Mean nearest-neighbour distance of Fe2CoNi (P-6m2) versus share of Fe replaced by Pd: search for a target value

We search for the share of Fe replaced by Pd that brings the mean nearest-neighbour distance of Fe2CoNi (P-6m2) to 2.5565 Å, within 0.0050 Å, using EAM calculations in LAMMPS 22 Jul 2025. Only the settings 0, 33.3, 50, 83.3 and 100 % are accessible to the calculations.

At 100 %, the first run yields 2.6465 Å.
With the value of the first run too high at the extreme setting, the search can proceed in one direction only. It continues with 83.3 %, giving 2.6021 Å.
A linear estimate from the last two runs gives about 66 %. The closest setting available is 50 %, which yields 2.5695 Å.
A straight line through the last two runs reaches the target at about 37 %. The nearest available setting, 33.3 %, gives 2.5424 Å.
None of the available settings meets the target. The results for 33.3 % and 50 %, which are neighbours, enclose 2.5565 Å but both lie outside the tolerance. Of the two, 50 % is closer, with 2.5695 Å. Linear interpolation gives an estimate of about 42 %.